# MoSnSe4 (P-6m2): adjusting the biaxial strain in the (0001) plane to reach a given density of states near the Fermi level

Using SIESTA and LDA, we look for the biaxial strain in the (0001) plane at which the calculated density of states near the Fermi level of MoSnSe4 (P-6m2) equals 0.344 states/eV per atom, allowing a deviation of 0.005 states/eV per atom. The crystal structures used here had been relaxed beforehand with rev-vdW-DF2. For this task, the runs have been set up at -3, -2, -1 and 0 % and at no other settings.

The first calculation, at 0 %, yields 0.320 states/eV per atom.

Run one took an extreme setting and fell short. Settings on one side are all that is left. Trying -1 % gives 0.341 states/eV per atom. This lies within the tolerance of the target, so the search ends here.